**Setting the volume per atom of Ca2VN3 (C2/c) through the choice of biaxial strain in the (001) plane**

Calculations with PBEsol in VASP determine at which biaxial strain in the (001) plane the volume per atom of Ca2VN3 (C2/c) reaches 13.7 Å³ within 0.1 Å³. Calculations are available only at 0, +0.75, +1.5 and +2.25 %.

The calculation at +0.75 % comes first and gives 13.9 Å³. The current value is too high, and stretching a crystal usually gives it more volume. Accordingly, 0 % is tried next and yields 13.7 Å³. This lies within tolerance, so the search stops after two runs.